Dependence of the lattice parameter c of Ta3CN2 (Amm2) on share of Ta replaced by Nb

The search determines the share of Ta replaced by Nb at which the lattice parameter c of Ta3CN2 (Amm2) reaches 5.2285 Å to within 0.0005 Å, using PBE calculations in VASP. The runs are restricted to 0, 33.3, 66.7 and 100 %.

Run one, at 33.3 %, gives 5.2256 Å.

To learn which way raises the value, which is too low, a second run at 66.7 % follows, with 5.2287 Å.

As this lies within the tolerance, no further runs are needed. The search took two runs.